### Screening single layers by electron affinity

Which of 14 single layers has an electron affinity of 4.13 eV, to within 0.10 eV? The electron affinity is calculated with LDA in Quantum ESPRESSO, one candidate at a time. Before these calculations, each structure was relaxed using r2SCAN+D3(BJ). Values of band gap for the candidates come from earlier calculations and are given below.

```
candidate   band gap (eV)
ZnCdH4O4             2.21
CdBr2                3.07
Hf2TiS6              0.54
B2AsN                1.14
TiZnAs2S8            0.38
Bi2S3                0.98
ScHO2                4.10
MoSe2                1.48
BiSbSe3              0.57
ScCl3                3.72
WMoSe2S2             1.60
BiClO                2.65
Hf2TiSe3S3           0.19
Zr2Se3S              0.49
```

Among single layers, a larger band gap has mostly gone with a smaller electron affinity in earlier results. The search uses this as a guide, within single layers. For Hf2TiSe3S3, the first candidate, the electron affinity is 5.65 eV. That is too high, so next comes a crystal with a larger band gap: WMoSe2S2, at 1.60 eV. It gives 4.15 eV. This crystal is the one sought. The search is complete after two runs.